For Sc3InN4 (R-3m), we search for the share of Sc replaced by Al that gives a lattice parameter c of 29.7122 Å, with a tolerance of 0.0800 Å. The calculations use PBEsol in VASP 6.6.1. The available settings are 0, 33.3, 66.7, 83.3 and 100 %. Nothing in between can be computed.

At 66.7 %, our first calculation gives 29.9873 Å.

The value is above the target, but from a single run we cannot tell the direction. A second run at 33.3 % gives 30.6546 Å.

From the last two runs, a linear estimate puts the target at roughly 80 %. We run at 83.3 %, as close as we can get, and obtain 29.7400 Å.

That is close enough to 29.7122 Å, and the search ends after three runs.